For SrCaCu2Se4 (P4/mmm), the question was at which biaxial strain in the (100) plane its mean nearest-neighbour distance would equal 2.6386 Å, within 0.0010 Å. It was answered with PBE calculations run in CP2K. The settings open to the runs were limited to -2.25, -1.5, -0.75 and 0 %.

A first run was made at 0 %, giving 2.6479 Å. At this point the result was too high. It is known that stretching a crystal usually moves its atoms apart, so the search moved to -0.75 %. This gave 2.6385 Å. That value was close enough to 2.6386 Å, and the search stopped there, having taken two runs.